## Looking for the right minimum direct gap among crystals that contain phosphorus

Which of these 13 crystals that contain phosphorus has a minimum direct gap of 8.05 eV, within 0.30 eV? We find out by calculating minimum direct gap for one candidate after another with HSE06@PBE in GPAW 26.7.0. The structures themselves were relaxed beforehand with r2SCAN.

What we do know up front is the mean atomic mass of every candidate:

| candidate | structure | mean atomic mass (u) |
|---|---|---|
| AlGaIn2P4 | P-4m2 | 56 |
| Ag6AsPS6 | R3 | 68 |
| Ag3PbP7 | P2_1/m | 68 |
| AlIn4As4P | Cm | 82 |
| Al2Ga2AsP3 | Cm | 45 |
| Ba3P4 | Fdd2 | 77 |
| AlInAsP | Cm | 62 |
| YGaP2 | P-4m2 | 55 |
| Al2AsP | Cm | 40 |
| In5As2P3 | C2 | 82 |
| AlPO4 | P3_121 | 20 |
| YPO4 | I4_1/amd | 31 |
| Al3GaAs2P2 | Pm | 45 |

Looking at earlier results for crystals that contain phosphorus, we see that a higher mean atomic mass usually comes with a smaller minimum direct gap. That tells us where to look.

The first candidate is Al2AsP, which gives 2.56 eV. This is too low. A crystal with a lower mean atomic mass is next. This is AlPO4, with a mean atomic mass of 20 u. It gives 7.83 eV. So this is the crystal we were looking for.